Picking a crystal from crystals of three elements by its formation energy

One of 11 crystals of three elements is wanted with a formation energy of -0.53 eV/atom, within 0.07 eV/atom. Candidates are calculated one at a time with r2SCAN, using VASP.

The following table gives the known mean atomic mass for every candidate.

| candidate | structure | mean atomic mass (u) |
|---|---|---|
| Au2MoO4 | spinel | 79 |
| Zn4CdO5 | I-4m2 | 45 |
| Ge5Sn2C | R3m | 77 |
| BaZrO3 | cubic perovskite | 55 |
| Zr3Si3N8 | P-6 | 34 |
| Zr2CN | C2/m | 52 |
| Al2TeSe | P4/mmm | 65 |
| Ga3AlAs4 | Cm | 67 |
| AgGaS2 | P3m1 | 60 |
| Hf2AlCu | P3m1 | 112 |
| Zr2TeS3 | C2 | 68 |

For crystals of three elements, previous calculations show that those with a higher mean atomic mass usually also have a higher formation energy, and the search makes use of this trend.

The calculation begins with Zr3Si3N8 and returns -1.32 eV/atom.

That is too low, so the next candidate should have a higher mean atomic mass: Zr2CN, with 52 u. It gives -1.59 eV/atom.

Contrary to the rule of thumb, Zr2CN lands further from the target, a reminder that the mean atomic mass does not tell the whole story. The search continues from here. Since the value is below the target, the search moves to a crystal with a higher mean atomic mass, namely Ga3AlAs4 (67 u), which gives -0.49 eV/atom.

The result sits close enough to the target to settle the matter, and the search ends with this crystal after three runs.